For InSe (R3m), the pressure is sought at which the minimum direct gap equals 0.308 eV within a tolerance of 0.030 eV. The calculations are done with rev-vdW-DF2 in Quantum ESPRESSO 7.5. Runs are possible at 0, 2, 4 and 6 GPa, and at no intermediate or other setting.

A first run is made at 0 GPa. It gives 0.160 eV. The first run, at the extreme setting, gave a value that was too low, which leaves only one direction open. The run at 2 GPa comes next and yields 0.245 eV. A linear estimate from the last two results places the target at about 3.5 GPa. The closest setting available, 4 GPa, gives 0.392 eV. The target of 0.308 eV lies between the results for 2 GPa and 4 GPa, which are neighbouring settings, but neither result is within the tolerance. The closer of the two is 2 GPa, with 0.245 eV. A straight line between the two results reaches the target at about 2.9 GPa.